Which of the crystals that contain rubidium has the wanted band gap

Among 11 crystals that contain rubidium, we look for a band gap of 2.25 eV, within 0.10 eV. Calculations with TPSS in VASP handle one candidate at a time. These calculations start from structures relaxed with r2SCAN. The following table lists the known mean atomic mass of each candidate:

```json
[
  {"candidate": "RbK2Cl3", "structure": "Immm", "mean atomic mass (u)": 45},
  {"candidate": "RbHgCl3", "structure": "cubic perovskite", "mean atomic mass (u)": 78},
  {"candidate": "RbKNb2O6", "structure": "P4/mmm", "mean atomic mass (u)": 41},
  {"candidate": "RbO", "structure": "Immm", "mean atomic mass (u)": 51},
  {"candidate": "Rb2LuTlCl6", "structure": "P4/mmm", "mean atomic mass (u)": 76},
  {"candidate": "CsRbO2", "structure": "Imm2", "mean atomic mass (u)": 63},
  {"candidate": "Rb2GaTlCl6", "structure": "P4/mmm", "mean atomic mass (u)": 66},
  {"candidate": "Rb2ScTlCl6", "structure": "P4/mmm", "mean atomic mass (u)": 63},
  {"candidate": "Rb2PbClF6", "structure": "Fm-3m", "mean atomic mass (u)": 53},
  {"candidate": "RbMnF3", "structure": "cubic perovskite", "mean atomic mass (u)": 39},
  {"candidate": "RbCu4S3", "structure": "P4/mmm", "mean atomic mass (u)": 54}
]
```

The choice of candidates draws on a trend seen in crystals that contain rubidium. There, a higher mean atomic mass mostly goes with a smaller band gap.

1. The first calculation is for Rb2GaTlCl6. It yields 0.00 eV.
2. The result falls short. We turn to a crystal with a lower mean atomic mass: Rb2PbClF6, at 53 u. Its result is 0.00 eV.
3. That is too low, so the next candidate should have a lower mean atomic mass. The choice is RbMnF3, whose mean atomic mass is 39 u. It gives 3.04 eV.
4. The result is too high. The next pick is RbK2Cl3, with a higher mean atomic mass of 45 u. It returns 5.62 eV.
5. The guide misleads here. The result for RbK2Cl3 moved away from the target, showing that the mean atomic mass is not everything. We keep going. The next candidate is RbO, selected for its higher mean atomic mass of 51 u, since the previous value was too high. Its result is 2.32 eV.

This crystal is the one the search was looking for.